At which isotropic strain does AlN (zinc blende) reach a width of the top valence band of 2.71 eV, within 0.01 eV? I worked this out with r2SCAN calculations in the unnamed code. The setup allows runs at -3, -2.5, -2, -1.5, -0.5 and 0 %, but not at any other setting.

The first run, at 0 %, gave 2.68 eV. After the first result came back too low at an end of the range, the search could only go one way. -2 % was next in line and returned 2.81 eV. Drawing a straight line through the last two results puts the target near -0.46 %, so I went to the closest setting, -0.5 %, and got 2.71 eV. This lands close enough to the target of 2.71 eV, and the search ended after three runs.